# Screening crystals that contain magnesium for a chosen value of band gap

The task is to find which of 9 crystals that contain magnesium has a band gap of 2.126 eV, within 0.070 eV. The band gap is calculated for one candidate at a time, with HSE06@PBE in GPAW. All structures had been relaxed with r2SCAN before the properties were calculated with a different method.

The table below gives the mean atomic mass of each candidate, which is already known.

| candidate | mean atomic mass (u) |
|---|---|
| MgZn4CdO6 (Cm) | 41.19 |
| Mg2SeS (P4/mmm) | 39.91 |
| Sr4MgCdSi4O14 (P-4) | 34.31 |
| Mg3Zn2CdTe6 (Cm) | 90.14 |
| MgCdSeS (P3m1) | 61.94 |
| MgZn4CdTe6 (Cm) | 96.99 |
| MgZn3Cd4Te5Se3 (Pm) | 96.56 |
| Ca2LiMg2B3N6 (Fmmm) | 18.01 |
| MgGeN2 (R-3m) | 31.24 |

Earlier results for crystals that contain magnesium show that those with a higher mean atomic mass mostly have a smaller band gap, and we use this to guide the choice of the next candidate.

We start with Ca2LiMg2B3N6 and obtain a band gap of 3.232 eV.

The result is too high, so we pick MgZn4CdO6, which has a higher mean atomic mass of 41.19 u. Its calculation gives 2.448 eV.

Since the result is above the target, we turn to a crystal with a higher mean atomic mass, namely Mg3Zn2CdTe6 (90.14 u). It gives 2.338 eV.

The value is too high. A higher mean atomic mass should help, so we take MgZn3Cd4Te5Se3, whose mean atomic mass is 96.56 u, and obtain 1.410 eV.

After four runs, the search stops without finding the crystal it was meant to find. The rule behind the search and the values obtained so far place the wanted mean atomic mass between 90.14 u and 96.56 u, but no remaining candidate has a mean atomic mass in that range. Of the crystals computed, Mg3Zn2CdTe6 came closest, with 2.338 eV.